### Finding a wanted band gap among crystals of space group Cm

Which of 8 crystals of space group Cm reaches a band gap of 1.99 eV, within 0.07 eV? r2SCAN+D3(BJ)-ATM calculations in the unnamed plane-wave code test one candidate at a time. Before these calculations, the crystal structures had been relaxed with PBE. Each candidate's mean atomic mass is known beforehand and listed below.

| candidate | mean atomic mass (u) |
|---|---|
| Mg2ZnCdTe4 | 92.10 |
| Mg6Al3GaO12 | 22.20 |
| W2MoN3 | 84.28 |
| MgZn5Al3GaO12 | 31.54 |
| In8TeSeS6 | 82.34 |
| Mg3Zn3Al3GaO12 | 27.81 |
| Zn6Al3GaO12 | 33.41 |
| Mg5ZnAl3GaO12 | 24.07 |

Since a higher mean atomic mass has mostly meant a smaller band gap for crystals of space group Cm in earlier results, the next candidate is picked by its mean atomic mass.

Starting with Mg3Zn3Al3GaO12, the calculated band gap is 2.99 eV. This is too high. The next candidate should have a higher mean atomic mass. MgZn5Al3GaO12, at 31.54 u, gives 2.28 eV. The result is too high. Next comes Zn6Al3GaO12, whose mean atomic mass is higher (33.41 u). It gives 1.98 eV. That matches the target of 1.99 eV, so this is the crystal sought, found after three runs.